Calculations at the PBE level in VASP 6.6.1 were used to locate the biaxial strain in the (0001) plane at which CaLiAlF6 (P-31c) attains a density of 2.902 g/cm³, to within 0.005 g/cm³. Runs can be carried out only at -1, 0, +1 and +2 %, with no intermediate settings.

A first calculation at +2 % gives a value of 2.812 g/cm³. So far the value is too low. It is known that stretching a crystal usually lowers its density, and the search therefore continues with 0 %, for which we obtain 2.871 g/cm³.

The linear estimate based on the last two runs is about -1.1 %, and the closest setting that can be used, -1 %, gives 2.902 g/cm³. With this result inside the tolerance, the search stops, having taken three runs in total.

For completeness, every run discussed in this section is collected in the following table in chronological order.

| strain (%) | density (g/cm³) |
|---|---|
| 2 | 2.812 |
| 0 | 2.871 |
| -1 | 2.902 |